At which pressure does the lattice parameter c of GeSnO4 (P321) reach 9.8473 Å, within 0.0009 Å? Calculations with PET-OMAD-S in UPET answer this. Only the settings 0, 0.5, 1 and 2 GPa are available for runs.

A first run at 0 GPa yields 9.8499 Å.
It is known that pressure usually shortens the lattice parameters. As the value so far is too high, 1 GPa is chosen next and yields 9.8417 Å.
The linear estimate from the last two runs is about 0.32 GPa. The next run uses the nearest available setting, 0.5 GPa, and gives 9.8467 Å.
This is within the tolerance, so the search ends.

The complete list of runs, in chronological order, is as follows.

\begin{tabular}{lr}
\hline
pressure (GPa) & c (Å) \\
\hline
0 & 9.8499 \\
1 & 9.8417 \\
0.5 & 9.8467 \\
\hline
\end{tabular}